Selecting from crystals that contain ruthenium by formation energy

The question is which of 13 crystals that contain ruthenium has a formation energy of -0.684 eV/atom, within 0.080 eV/atom. The formation energy is calculated with AM05 in SIESTA, one candidate at a time. The following table gives, for each candidate, the mean nearest-neighbour distance obtained in earlier calculations.

```
candidate	structure	mean nearest-neighbour distance (Å)
AgRu	CsCl type	2.689
FeRuBi2O6	R3	2.080
TiAlNiRu	P4mm	2.556
YHfRu2	P4/mmm	2.806
ZrRu2	P6_3/mmc	2.677
NiRuWMo	Pmm2	2.635
Co3Ru2Si10	R-3m	2.295
Ru3Si2	P-6m2	2.419
Ti2RuBiO6	R3	2.018
TiRuWMoO8	Pm	1.930
Fe2RuBiO6	R3	1.981
LiCuRu2O6	R32	1.909
Ta3AlRu2	P4/mmm	2.732
```

The choice is guided by earlier results for crystals that contain ruthenium, in which the formation energy is mostly higher where the mean nearest-neighbour distance is larger.

Starting with LiCuRu2O6, the result is -1.067 eV/atom. The result is too low, which points to a larger mean nearest-neighbour distance. The next candidate is therefore Ti2RuBiO6, with a mean nearest-neighbour distance of 2.018 Å, and it gives -1.961 eV/atom. Against expectation from the mean nearest-neighbour distance, the result for Ti2RuBiO6 lies further from the target. Further candidates follow. Since the result is too low, TiAlNiRu is taken next, with its larger mean nearest-neighbour distance of 2.556 Å. It gives -0.652 eV/atom. This is the crystal in question, and no further candidates need be examined.